The aim is to find the biaxial strain in the (0001) plane at which the in-plane stress of WMoS4 (P-6m2) reaches −6.52 GPa, within 0.60 GPa. This is determined by calculations with PBE+D3(BJ) in GPAW. Calculations are available only at the following settings: -2, -1, +1 and +2 %.

Run 1 is made at +2 % and gives 5.51 GPa. It is known that more stretching needs more tensile stress. As the value was too high, the search moved to +1 %, and the result was 2.88 GPa.

A straight line through the last two runs reaches the target at about −2.6 %. The nearest available setting is −2 %, which gives −6.24 GPa. The result agrees with the target of −6.52 GPa within the tolerance, so no further runs were made.